# Finding the biaxial strain in the (001) plane for a set volume per atom in Ta2NbMo2C5 (I4/mmm)

At which biaxial strain in the (001) plane does the volume per atom of Ta2NbMo2C5 (I4/mmm) come to 10.75 Å³, within 0.03 Å³? Calculations with PBE in VASP answer this. Runs are possible at -3, -2, -1 and 0 % only.

The search begins at 0 %, which yields 10.93 Å³. So far the result is too high, and stretching a crystal usually gives it more volume. The next run therefore uses -1 % and yields 10.75 Å³. This meets the target of 10.75 Å³ within the tolerance, so no further run follows.